Of 12 crystals that contain europium, which reaches a maximum atomic spin moment of 6.70 μB, within 0.01 μB? Calculations with PBE+U in VASP answer this, one candidate at a time. The volume per atom of each candidate, known from earlier calculations, is listed below.

| candidate | structure | volume per atom (Å³) |
|---|---|---|
| Eu3Rh9Ge2Pb3 | P-62m | 18.9 |
| Eu5Sn2P6 | Pbam | 26.5 |
| EuAsP9 | Cmc2_1 | 22.4 |
| EuIrGe | Pnma | 20.5 |
| EuCu2Sb2 | P4/nmm | 22.7 |
| Eu2Ga5Ru3 | Ibam | 19.2 |
| EuNi4P2 | P4_2/mnm | 13.5 |
| EuAgHg | Pnma | 27.1 |
| Eu2SnBi3 | P6_3/mmc | 34.5 |
| Eu2In16Pt7 | Cmmm | 23.0 |
| EuB4O7 | Pmn2_1 | 8.7 |
| Eu2LuRh3Si8 | Immm | 17.0 |

Within crystals that contain europium, earlier results show volume per atom and maximum atomic spin moment mostly rising together, a larger volume per atom with a larger maximum atomic spin moment. This guides the search.

The first candidate is Eu2SnBi3, with a maximum atomic spin moment of 6.79 μB. The value lies above the target, so EuAsP9 is chosen for its smaller volume per atom, 22.4 Å³. It yields 6.74 μB. The last two results, joined by a straight line, suggest a volume per atom of about 12.7 Å³. The nearest candidate still available is EuNi4P2 at 13.5 Å³. It gives 6.62 μB. Following a linear estimate, the target should lie at a volume per atom of about 19.4 Å³. No remaining crystal is closer to this than Eu2Ga5Ru3, at 19.2 Å³. Its result is 6.69 μB. The result is within the tolerance. This crystal is the one sought, found after four runs.